Target strain normal to the plane of InAlN2 (P3m1): scan over biaxial strain in the (0001) plane

Calculations with r2SCAN in VASP 6.6.1 were run for InAlN2 (P3m1) to find the biaxial strain in the (0001) plane giving a strain normal to the plane of 0.88 %, within 0.09 %. The available settings were -1.6, -0.8, +0.8 and +1.6 %, and no runs were made at other values.

The search began with a run at -0.8 % and a result of 0.44 %. The value at that point was too low. Since a crystal that is stretched in a plane usually gets thinner across it, the next run used -1.6 %, which gave 0.88 %. With this result inside the tolerance, the search was complete after two runs.